For AlGaCu2O4 (P-3m1), a minimum direct gap of 2.064 eV is targeted, with a tolerance of 0.009 eV. The biaxial strain in the (0001) plane is varied, and each setting is calculated with PBEsol in VASP 6.6.1. Runs could be carried out at -1.2, 0, +1.2 and +2.4 % and at no other setting.

The initial setting is 0 %. It gives 2.115 eV. Since the value is too high and one run gives no direction, the next run is at +1.2 %. It yields 2.059 eV. With this result, the target of 2.064 eV is met within the tolerance. The search is complete.